## A search over strain along [0001] under uniaxial stress for a target volume per atom of Li2TaNbO6 (R-3)

We determine the strain along [0001] under uniaxial stress for which the volume per atom of Li2TaNbO6 (R-3) equals 10.825 Å³ within 0.005 Å³, and we do so by running PBE calculations in VASP. The calculations are possible at -0.75, 0, +0.75 and +1.5 % and at no other setting.

We start at +0.75 % and obtain 10.887 Å³.

The current value is too high, and stretching a crystal usually gives it more volume. The next setting is therefore -0.75 %. It returns 10.825 Å³.

The search stops here, with two runs in total, because this value matches 10.825 Å³ closely enough.